Among 17 crystals that contain molybdenum, one with a band gap of 2.96 eV, within 0.08 eV, is wanted. Calculations with HSE06@PBE in GPAW 26.7.0 treat one candidate at a time. The calculations start from structures relaxed with another method, rev-vdW-DF2.

The table below lists the mean atomic masses of the candidates, which are already known.

<table>
<tr><th>candidate</th><th>mean atomic mass (u)</th></tr>
<tr><td>WMo3O12 (Pm)</td><td>41.48</td></tr>
<tr><td>WMoO6 (Amm2)</td><td>46.97</td></tr>
<tr><td>Mo4Te5S3 (Pm)</td><td>93.17</td></tr>
<tr><td>W3MoSe8 (P-6m2)</td><td>106.60</td></tr>
<tr><td>Mo4Se5S3 (Pm)</td><td>72.90</td></tr>
<tr><td>W2Mo2Te6SeS (Pm)</td><td>119.68</td></tr>
<tr><td>Mo2TeSeS2 (P3m1)</td><td>77.10</td></tr>
<tr><td>W2Mo2TeSe7 (Pm)</td><td>103.33</td></tr>
<tr><td>WMoTe3Se (P3m1)</td><td>123.59</td></tr>
<tr><td>WMoSe4 (P-3m1)</td><td>99.28</td></tr>
<tr><td>W3MoS8 (Pmm2)</td><td>75.33</td></tr>
<tr><td>WMo3Te2Se6 (P3m1)</td><td>100.06</td></tr>
<tr><td>Mo4Te4SeS3 (Pm)</td><td>89.11</td></tr>
<tr><td>WMoO6 (Pm)</td><td>46.97</td></tr>
<tr><td>WMoTe3Se (Pm)</td><td>123.59</td></tr>
<tr><td>MoCl2O2 (Pmc2_1)</td><td>39.77</td></tr>
<tr><td>W3MoSe4S4 (Pmm2)</td><td>90.97</td></tr>
</table>

Among crystals that contain molybdenum, a higher mean atomic mass has in earlier results mostly gone together with a smaller band gap. The search draws on this tendency.

The search starts with WMoO6 (Amm2). The result is 1.81 eV. This is too low, so a crystal with a lower mean atomic mass comes next. It is MoCl2O2, with a mean atomic mass of 39.77 u, and it gives 3.43 eV. Through the two latest results we draw a straight line, which meets the target near a mean atomic mass of 41.86 u. We take WMo3O12, with 41.48 u, and obtain 2.92 eV. The result falls within the tolerance around the target. This crystal is therefore the one looked for, found after three runs.